## The lattice parameter b of Li2SnO3 (Cmc2_1) as a function of share of O replaced by S

For Li2SnO3 (Cmc2_1) I wanted the share of O replaced by S at which the lattice parameter b reaches 6.70 Å, within 0.05 Å. I searched for it with PBEsol calculations in VASP. The settings are limited to 0, 16.7, 66.7, 83.3 and 100 %, so any run has to use one of them.

The search began at 16.7 %, with a result of 5.75 Å. The result lies below the target, but one run says nothing about the direction, so I added a run at 66.7 %. That gave 6.45 Å.

A linear estimate from the last two runs points to about 85 %. I used 83.3 %, the closest available setting, and it gave 6.61 Å. The last two runs put the target at about 93 % on a straight line. At 100 %, the nearest available setting, I got 6.87 Å. No setting met the tolerance. The target of 6.70 Å lies between the results for 83.3 % and 100 %, which are neighbouring settings, but neither result is close enough. The closer of the two is 83.3 %, at 6.61 Å. A straight line between the two results reaches the target at about 89 %.